**SnO2 (rutile): determination of the biaxial strain in the (100) plane that yields a specified band gap**

This section determines the biaxial strain in the (100) plane required for SnO2 (rutile) to reach a band gap of 2.562 eV within 0.040 eV. All runs were performed in the unnamed plane-wave code at the HSE06 level. No settings other than -3, -1.5, 0, +1.5 and +3 % are accessible in the calculations.

The first run, at -3 %, gave 3.345 eV. The first run was made at the extreme end of the available settings, and its result was too high. Only settings on one side therefore remain, and -1.5 % was taken next. It gave 3.120 eV. This moved towards the target without reaching it. Continuing in the same direction, 0 % gave 2.927 eV. From a straight line through the last two points, the target is expected at approximately +2.8 %, so the nearest available setting, +3 %, was used next, giving 2.555 eV. The target of 2.562 eV is thereby met within the tolerance, and the search was stopped.